Search over pressure for PtS (P4_2/mmc). Target density: 10.38 g/cm³ within 0.05 g/cm³. Each run is an r2SCAN calculation in GPAW 26.7.0. The choice is limited to 0, 4, 8 and 16 GPa. Runs at other settings are not possible.

The search starts at 16 GPa, which gives 11.15 g/cm³. Current value: too high. Since pressure raises the density, the search moves toward 4 GPa. The run at 4 GPa gives 10.40 g/cm³. This is within the tolerance. The search ends here.